The question addressed is at which biaxial strain in the (0001) plane the strain normal to the plane of ScAlGa2O6 (R3) comes to −2.080 %, within 0.200 %. It is answered with MACE-MPA-0 calculations in MACE 0.3.16. No settings other than -3, -1.5, +1.5 and +3 % can be used for runs.

The initial calculation is performed at +1.5 % and yields −1.124 %. The value obtained so far is too high. Since a crystal that is stretched in a plane usually gets thinner across it, +3 % was run next, and −2.177 % was obtained. The tolerance is met, and the search is concluded after two runs. An interpolation between the runs gives about +2.86 % for exactly −2.080 %.